Calculations with PBEsol in Quantum ESPRESSO are used to find the biaxial strain in the (0001) plane at which the mean nearest-neighbour distance of ZnCdSe2 (R3m) comes to 2.4967 Å, within 0.0010 Å. For this question, results can be obtained at 0, +1, +2 and +3 % only.

A first run was made at 0 %, giving 2.4898 Å. With the value so far being too low, the search is moved towards +2 %, because stretching a crystal usually moves its atoms apart. This run gives 2.5045 Å.

Drawing a straight line through the last two results gives about +0.9 % for the target. At +1 %, the nearest setting available, 2.4972 Å was found. The value is accepted, since it falls within the tolerance of the target. The search ends after three runs.

All completed runs are given in the following table, listed in the order in which they were made.

| strain (%) | mean nearest-neighbour distance (Å) |
|---|---|
| 0 | 2.4898 |
| 2 | 2.5045 |
| 1 | 2.4972 |